We search among 10 crystals that contain magnesium for one with a band gap of 1.254 eV within 0.060 eV, computing one candidate after the other with PBE+D2 in Quantum ESPRESSO. The calculations start from structures already relaxed with PBE. For each candidate, the mean atomic mass is already known:

| candidate | mean atomic mass (u) |
|---|---|
| Mg2Zn5CdSe8 (R3m) | 70.0 |
| MgCdS2 (P3m1) | 50.2 |
| ScAlMgO4 (R3m) | 22.9 |
| Mg3Cd3Se4S2 (Cm) | 65.8 |
| Mg3Cd3Te5Se (Cm) | 93.9 |
| MgSiAs2 (I-42d) | 50.6 |
| Mg3Zn2O5 (Immm) | 28.4 |
| Mg2Zn5O7 (R3m) | 34.8 |
| Mg4ZnO5 (I4/mmm) | 24.3 |
| MgCdSe2 (P3m1) | 73.7 |

Earlier results on crystals that contain magnesium guide the search. In that group, crystals whose mean atomic mass is higher mostly have a smaller band gap. We start with Mg3Zn2O5, which gives 2.511 eV. The result exceeds the target. Next comes Mg3Cd3Se4S2, whose mean atomic mass is higher at 65.8 u, and it yields 1.470 eV. A straight line through the last two results places the target at a mean atomic mass of about 73.6 u. Among the remaining candidates, MgCdSe2 comes nearest, with 73.7 u, and gives 1.278 eV. That matches the target 1.254 eV within the tolerance, and the search stops at this crystal after three runs.